This search asks which pressure gives GaInO3 (R-3) a band gap of 3.647 eV, with a tolerance of 0.030 eV. The answer comes from a series of calculations with HSE06@PBE in GPAW. For these calculations we started from crystal structures that had been relaxed with PBEsol. Only 0, 4, 8 and 16 GPa are available as settings for the runs, and any answer must be chosen from among them.

The first run is made at 0 GPa and gives a value of 3.297 eV. Since the first run sat at the edge of the available settings and its value was too low, all remaining candidates lie on one side. Of these, 4 GPa comes next, and it gives 3.477 eV.

A straight line through the last two runs reaches the target at about 7.8 GPa. The nearest setting available is 8 GPa, and it gives 3.640 eV. That result is close enough to the target, 3.647 eV, and the search ends after three runs.

The table below lists every run described above, in the order in which we carried them out.

```
pressure (GPa)  band gap (eV)
0                       3.297
4                       3.477
8                       3.640
```